The elastic constant C13 of PtS (P4_2/mmc) is to be brought to 174 GPa, within 3 GPa, by choosing the pressure. PBEsol calculations in Quantum ESPRESSO 7.5 are used. The possible settings are 0, 3, 6 and 12 GPa. Values between them were not calculated.

The search starts at 0 GPa. This gives 140 GPa.

A result that is too low at an extreme setting leaves settings on one side only. The search therefore continued with 3 GPa. This run gave 157 GPa.

A straight line through the last two runs reaches the target at about 6.0 GPa. The nearest available setting is 6 GPa. It gives 173 GPa.

The result lies within the tolerance. No further runs were needed.